**Finding the share of Ti replaced by Ga that gives TiO2 (Pbcn) a chosen lattice parameter c**

Using PBEsol in the unnamed plane-wave code, we look for the share of Ti replaced by Ga at which TiO2 (Pbcn) has a lattice parameter c of 4.8931 Å, give or take 0.0010 Å. Calculations are available only at the following settings: 0, 6.25, 12.5 and 25 %.

The first run, at 12.5 %, gives 4.8976 Å. The result lies above the target. A second run at 25 % is needed to find the direction, and it gives 4.8980 Å. The last step went the wrong way, so the next run is at 0 %, on the other side. It gives 4.8790 Å.

Since the results at 0 % and 12.5 % bracket the target, we try 6.25 %, which lies between them, and get 4.8938 Å. That is close enough: 4.8938 Å at 6.25 %. The search is finished after four runs. If one interpolates between the runs, 4.8931 Å itself falls at about 5.95 %.

For reference, all of the runs are collected here in the order they were carried out.

```
share replaced (%)   c (Å)
12.5                4.8976
25                  4.8980
0                   4.8790
6.25                4.8938
```